Which of the films with (110) faces that contain nitrogen has the wanted surface energy

Search over 8 films with (110) faces that contain nitrogen. Target surface energy: 2.8 J/m² within 0.1 J/m². Each candidate is a separate PBE calculation in SIESTA. Earlier calculations give the mean nearest-neighbour distance for every candidate. These values are listed here.

```
candidate    crystal structure    film  mean nearest-neighbour distance (Å)
ZrHfN2(110)             P4/mmm   6.9 Å                                2.225
ScInN2(110)             P4/mmm   6.9 Å                                2.254
YInN2(110)              P4/mmm   4.8 Å                                2.309
InN(110)           zinc blende   7.1 Å                                2.150
TiN(110)             rock salt   6.0 Å                                2.018
AlN(110)             rock salt   4.3 Å                                2.004
WMoN(110)               I4_1md   7.5 Å                                2.033
BN(110)            zinc blende  11.5 Å                                1.542
```

Earlier results for films with (110) faces that contain nitrogen show a trend. Those with a larger mean nearest-neighbour distance mostly have a lower surface energy. This guides the choice of the next candidate.

First: ScInN2(110). Result: 1.0 J/m².

Too low. So the next pick has a smaller mean nearest-neighbour distance. AlN(110), with 2.004 Å, gives 3.6 J/m².

The two latest results on a straight line point to a mean nearest-neighbour distance near 2.081 Å. Of the remaining crystals, WMoN(110) is closest, with 2.033 Å. It gives 2.8 J/m².

This is the crystal that was looked for. The search ends here.